Target: a band gap of 1.93 eV within 0.10 eV, among 10 crystals that contain germanium. Each candidate was calculated individually with PBE using ABINIT. The candidates and their volumes per atom, as obtained in earlier calculations, are as follows.

```
candidate,volume per atom (Å³)
SiGeN2O (Cc),13.1
HfGeO4 (Pnc2),10.8
Li8Ge2SO7 (Pm),10.9
SiGe (NiAs type),18.4
GeBi2Te2Se2 (I-4m2),30.7
YGe2Pb2 (P-3m1),29.0
Li4GeS2O2 (Cmcm),14.3
SiGe2 (P3m1),22.6
GeSnSe2 (P4/mmm),25.4
Hf2GeO6 (C222),22.2
```

Within crystals that contain germanium, earlier results link a larger volume per atom to a smaller band gap in most cases. The candidates were chosen on this basis. The first candidate is HfGeO4, with a band gap of 3.19 eV. To lower the result, a candidate with a larger volume per atom was selected: Li4GeS2O2, with 14.3 Å³. It gives 1.93 eV. This crystal meets the criterion, and the search stops here.